Which pressure gives Ir (fcc) the mean nearest-neighbour distance we want?

We want to know at which pressure the mean nearest-neighbour distance of Ir (fcc) comes to 2.712 Å, allowing 0.001 Å either way. r2SCAN calculations in GPAW will tell us. The settings you can choose from are 0, 4, 8 and 12 GPa, and nothing in between can be run.

Our first run is at 8 GPa. The result is 2.702 Å. We move to 0 GPa, since the value so far is too low and pressure usually brings the atoms closer together. This run gives 2.721 Å. A linear estimate based on the last two runs points to about 3.8 GPa. We take the nearest available setting, 4 GPa, which gives 2.712 Å. This lies within the tolerance of the target, so no further runs are needed.